For Si (P6_3/mmc) we ask which strain along [1-100] under uniaxial stress gives a minimum optical phonon frequency of 187.9 cm⁻¹ within 0.6 cm⁻¹. The answer comes from a series of modified Tersoff calculations carried out in LAMMPS 22 Jul 2025. Keep in mind that runs are possible only at -1.2, 0, +1.2 and +2.4 %.

The starting run at -1.2 % comes out at 196.8 cm⁻¹.

The first run used a setting at one end of the range, and its value came out too high. That leaves only settings on one side, so the next run uses +1.2 %, which gives 188.2 cm⁻¹.

With this, we are within the tolerance of the target, and no further runs are needed.